### Selecting from films with (101) faces by ionisation energy

There are 10 candidates, all of them films with (101) faces. We want one with an ionisation energy of 4.9 eV, accurate to 0.1 eV. The calculations use r2SCAN, run in VASP 6.6.1. Before these calculations, all structures had been relaxed with PBEsol.

Before starting, we collect the band gap of each candidate. These results come from earlier calculations and appear in the table below.

| candidate | crystal structure | film | band gap (eV) |
|---|---|---|---|
| HfO2(101) | P4_2/nmc | 8.8 Å | 4.754 |
| Sc2BiBrO4(101) | – | 7 Å, O at the surface | 3.239 |
| LaBiSe2O(101) | P4/nmm | 7.9 Å | 0.269 |
| BaZn2As2(101) | – | 12 Å, As at the surface | 0.702 |
| Bi2SeO2(101) | I4/mmm | 7.4 Å | 2.118 |
| NaGaTe2(101) | I4/mcm | 15.5 Å | 0.925 |
| InTe(101) | I4/mcm | 8.1 Å | 0.315 |
| Zr4HfO10(101) | I4/m | 8.5 Å | 4.435 |
| InTlSe2(101) | I4/mcm | 10.4 Å | 1.556 |
| GeO2(101) | rutile | 9.7 Å | 2.329 |

Earlier results give us a guide for films with (101) faces. The band gap and the ionisation energy mostly rise together in them. So a larger band gap points to a higher ionisation energy. A first calculation for GeO2(101) yields an ionisation energy of 7.8 eV. The result exceeds the target. The next candidate should have a smaller band gap. We take LaBiSe2O(101), whose band gap is 0.269 eV, and obtain 4.4 eV. A linear estimate from the last two results suggests a band gap of about 0.572 eV. Among those left, BaZn2As2(101) is nearest, at 0.702 eV. Its result is 4.6 eV. A straight line through the last two results puts the target at a band gap of about 1.352 eV. Of the remaining crystals, InTlSe2(101) comes nearest, with 1.556 eV. It gives 5.0 eV. The tolerance is met. We have found the crystal after four runs.